This search looks for the share of Ge replaced by Si that brings the volume per atom of Mg2Ge (antifluorite) to 21.687 Å³, within 0.020 Å³, using PET-OMat-S in UPET 0.3.1. We can run at 0, 25, 50, 75 and 100 %, nothing in between.

Starting at 0 %: 21.956 Å³. Since the first run was at the end of the range and already came out too high, the search can move in one direction only. 25 % gives 21.816 Å³. Drawing a straight line through the last two results puts the target near 48 %. Next run at 50 %, the nearest available, gives 21.700 Å³. The search ends with this run, as the result lies within the tolerance.